# Matching a target density of states near the Fermi level in Sr2Bi (I4/mmm) by varying the share of Sr replaced by La

Which share of Sr replaced by La gives Sr2Bi (I4/mmm) a density of states near the Fermi level of 1.093 states/eV per atom, within 0.020 states/eV per atom? To find out, we ran vdW-DF calculations in SIESTA 5.4.2 at several settings. Structural relaxation had been done separately, with r2SCAN, prior to the calculations reported here. The calculations are restricted to the following settings: 25, 50, 75 and 100 %.

Starting at 75 %, we obtain 1.159 states/eV per atom.

That result is too high. To see which direction lowers it, a second run is made at 100 %, giving 1.231 states/eV per atom.

From a straight line through the latest two values, the target falls at roughly 52 %. Running the nearest setting, 50 %, gives 1.095 states/eV per atom.

Since this matches the target of 1.093 states/eV per atom within the tolerance, no further runs are needed.